**Finding the strain along [001] under uniaxial stress at which HfPtGe (half-Heusler) reaches a wanted band gap**

For HfPtGe (half-Heusler), we ask which strain along [001] under uniaxial stress gives a band gap of 1.25 eV, with a tolerance of 0.01 eV, and answer it with r2SCAN runs in VASP. Runs can be performed at 0, +0.8, +1.6 and +2.4 %, but not at any intermediate setting.

At 0 %, the first result is 1.31 eV. The first run used an end setting of the range and gave a value that is too high, so only settings on one side remain. We therefore continue with +0.8 %, which gives 1.28 eV.

Drawing a straight line through the latest two points puts the target near +1.60 %. At +1.6 %, the closest setting, the result is 1.25 eV. The target is met at +1.6 %, with 1.25 eV, after three runs.